This record follows a search through 12 crystals that contain nitrogen for an elastic constant C12 of 69 GPa, within 4 GPa. Each candidate is calculated in turn with PET-OMat-S+D3(BJ), using UPET.

We already have the volume per atom of every candidate from earlier calculations. These values are:

```
candidate   structure  volume per atom (Å³)
LuCuIN           P3m1                19.382
ZnSiN2           R-3m                 8.555
Si5CN8            I-4                 8.907
Sr3NCl3         Pm-3m                26.355
AlBN2            P3m1                 8.202
YScN2        I4_1/amd                12.854
Y2InN3          P-3m1                13.791
YSc3InN5         I4mm                12.219
Al3Ga4InN8       R-3m                 9.495
Y2Sc2InN5         R3m                12.754
AlGa3In2N6       P31m                12.614
YAlN2          P4/mmm                11.932
```

Among crystals that contain nitrogen, a larger volume per atom has mostly gone with a lower elastic constant C12 in earlier results. We use this to pick the next candidate.

1. Starting with Y2Sc2InN5, we obtain 106 GPa.
2. The value is too high, which points to a larger volume per atom. The next choice, LuCuIN at 19.382 Å³, yields 68 GPa.

This crystal meets the target of 69 GPa, and the search stops after two runs.